What biaxial strain in its plane puts the mean nearest-neighbour distance of Bi2S3 (single layer) at 2.7897 Å? Within 0.0020 Å is good enough. We try settings one by one with rSCAN in GPAW. Runs are possible at 0, +1.2, +2.4 and +3.6 %. That's the full list.

Start with +3.6 %. It comes out at 2.8109 Å.

Right now we are too high. Here is the physics: stretching a crystal usually moves its atoms apart. That points to +1.2 %. The result is 2.7902 Å.

That is within the tolerance. We stop here.